For Na2LiSbO4 (P-6m2), the strain normal to the plane depends on biaxial strain in the (0001) plane. The aim is a value of 0.82 %, within 0.08 %. The calculations are done with PBE in Quantum ESPRESSO 7.5. The settings at which a calculation may be performed are restricted to -1, -0.5, +0.5 and +1 %.

The first run is at +0.5 %. It gives −0.42 %.

So far the result was too low. It is known that a crystal that is stretched in a plane usually gets thinner across it. That pointed to −0.5 % as the next setting. The run gave 0.39 %.

The last two runs give a straight line. That line hits the target at roughly −1.03 %. So the next run is at −1 %. It yields 0.79 %.

This result is within the tolerance. In total the search used three runs.